## The strain along [1-100] under uniaxial stress that gives GaMo2C (P6_3/mmc) a chosen density

For GaMo2C (P6_3/mmc), the aim is to locate the strain along [1-100] under uniaxial stress at which the density equals 8.813 g/cm³ within 0.005 g/cm³. The runs below were done with PBEsol in VASP 6.6.1. For this question the available runs cover -2.4, -1.6, -0.8 and 0 % only.

Starting at 0 %, the calculation gives 8.713 g/cm³.

The value so far is too low, and since stretching a crystal usually lowers its density, the next setting to try is −1.6 %, which gives 8.777 g/cm³.

A linear estimate from the last two results puts the target near −2.50 %, so the next run is at −2.4 %, the closest setting available, and gives 8.810 g/cm³.

The value is close enough to the target of 8.813 g/cm³, which ends the search after three runs.

All runs from the steps above are collected in the table below, kept in the order in which they were done.

| strain (%) | density (g/cm³) |
|---|---|
| 0 | 8.713 |
| −1.6 | 8.777 |
| −2.4 | 8.810 |